The question is which of 11 crystals that contain barium has a formation energy of −3.434 eV/atom, to within 0.100 eV/atom. The formation energy is calculated for one candidate at a time with r2SCAN in the unnamed plane-wave code.

The table below gives the mean nearest-neighbour distance of every candidate, taken from earlier calculations.

```
candidate               mean nearest-neighbour distance (Å)
BaSrHfNbO6 (F-43m)                                    2.209
BaAg2O2 (I4_1/amd)                                    2.178
BaSn2PbO6 (P4/mmm)                                    2.216
Ba2Fe2Se2Cl2O (I4/mmm)                                2.686
BaZnF4 (Cmc2_1)                                       2.107
BaCdPF (P4/nmm)                                       2.675
Ba2ZrNbO6 (Fm-3m)                                     2.224
BaS (NiAs type)                                       3.220
BaAl3Cu (I4mm)                                        2.756
Ba2TiSnO6 (Pmm2)                                      2.135
BaSi2 (P4_332)                                        2.766
```

Previous results suggest that, for crystals that contain barium, the formation energy is mostly higher where the mean nearest-neighbour distance is larger. Candidates are picked with this in mind. The calculation for BaS, the first candidate, gives −2.345 eV/atom. Too high. Moving to a smaller mean nearest-neighbour distance, we try BaAl3Cu (2.756 Å), which gives −0.241 eV/atom. The result for BaAl3Cu moved away from the target, against the rule of thumb, so mean nearest-neighbour distance is not all that counts. The search goes on. As the result is above the target, the next candidate should have a smaller mean nearest-neighbour distance. BaZnF4, at 2.107 Å, comes out at −3.408 eV/atom. This crystal meets the target of −3.434 eV/atom, so no further candidates need checking.